### Adjusting thickness of a film with (110) faces to set the minimum direct gap of Ge2N2O (Cmc2_1)

This search determines the thickness of a film with (110) faces that brings the minimum direct gap of Ge2N2O (Cmc2_1) to 2.177 eV, within 0.005 eV. Calculations use LDA and are performed in SIESTA. Atomic positions and cell parameters were taken from a preceding r2SCAN relaxation. Runs are available only at the following settings: 4.9, 9.8, 14.8 and 19.7 Å.

Run 1, at 14.8 Å: 2.260 eV. Since the value exceeds the target and a single point gives no slope, a run at 19.7 Å follows. Result: 2.284 eV.

The value moved away from the target, so the setting is changed to the other side, 4.9 Å. Result: 2.175 eV. This meets the target within the tolerance, which concludes the search.